The aim is to find, among 12 crystals that contain mercury, one with an effective hole mass of 0.22 mₑ to within 0.02 mₑ. I compute the effective hole mass for one candidate at a time using LDA in VASP.

From earlier calculations, I have the following values of band gap for the candidates.

```
candidate	structure	band gap (eV)
Mg3Cd4HgS8	Pm	1.241
Mg2CdHg2S5	I-4m2	0.843
ZnHgF4	Cmmm	1.144
Mg3Cd4HgTe8	Pm	0.823
HgPbSe2	P3m1	0.317
Mg2CdHg2Te5	I-4m2	0.516
Mg2ZnHg3Te6	Cm	0.357
HgSnS3	R-3	0.506
CsHgSbS3	Cmc2_1	1.166
MgCd2HgSe4	I-42m	0.570
MgZnHg2Te4	I-4	0.469
MgCd2HgTe4	Pm	0.485
```

Among crystals that contain mercury, a larger band gap has mostly gone with a larger effective hole mass in earlier results, and I rely on this to choose among the candidates.

For the first candidate, Mg2ZnHg3Te6, the calculation gives 0.11 mₑ. The value lies below the target, so I select MgZnHg2Te4, with a larger band gap of 0.469 eV. I find 0.11 mₑ. Too low. A crystal with a larger band gap comes next, namely Mg2CdHg2Te5 at 0.516 eV, which gives 0.15 mₑ. Since the value is too low, the next candidate should have a larger band gap. I take MgCd2HgSe4 (0.570 eV), which yields 0.17 mₑ. The result falls short of the target. I therefore choose Mg3Cd4HgTe8, whose band gap is larger at 0.823 eV, and obtain 0.21 mₑ. I therefore take this crystal as the one I was looking for, since its result meets the target within the tolerance. In total I made five runs.